Crystals that contain silicon: screening for a target band gap

Among 9 crystals that contain silicon, a crystal with a band gap of 8.7 eV is sought, within a tolerance of 0.2 eV. Each candidate is calculated in turn, with HSE06+D3(BJ) in the unnamed code.

The volume per atom of each candidate is known from earlier calculations and is listed below.

```
candidate,structure,volume per atom (Å³)
SiO2,CdI2 type,9.1
SiS2,CdI2 type,17.2
SiS2,P4_2/nmc,20.0
SiGeO4,I4_1/a,10.9
ZnSiSe3,R-3,20.1
SiGe3S8,I-42m,21.1
Zn2SiGeSe6,R3,20.7
Si3GeS8,I-42m,20.4
SiGeS4,I4_1/a,20.7
```

For crystals that contain silicon, previous results indicate that the band gap is mostly smaller when the volume per atom is larger. This is used to order the candidates. The search began with SiGe3S8. Its band gap came out as 2.3 eV. The result falls short of the target. The next candidate is therefore SiO2, whose volume per atom is smaller at 9.1 Å³. Its result was 8.6 eV. The result matches the target of 8.7 eV, so this is the crystal that was looked for. The search took two runs.